The strain along [001] under uniaxial stress at which the volume per atom of Ni4SiGe3 (Pm) reaches 12.86 Å³, within 0.01 Å³, was sought by calculations at the PBEsol level with VASP. Only the settings -1, 0, +1 and +2 % can be used for the runs.

Initially, −1 % was used, and 12.75 Å³ was obtained. So far the result is too low. It is known that stretching a crystal usually gives it more volume. Accordingly, +1 % is chosen as the next setting, and 12.84 Å³ is obtained. As the last step fell short in the correct direction, the next run was performed at +2 %. It gave 12.89 Å³. The target of 12.86 Å³ is bracketed by the results for +1 % and +2 %, two neighbouring settings, yet it is not met within the tolerance by either. Of the two, +1 % comes closest, with 12.84 Å³. If a straight line is drawn between the results, the target is reached at about +1.4 %.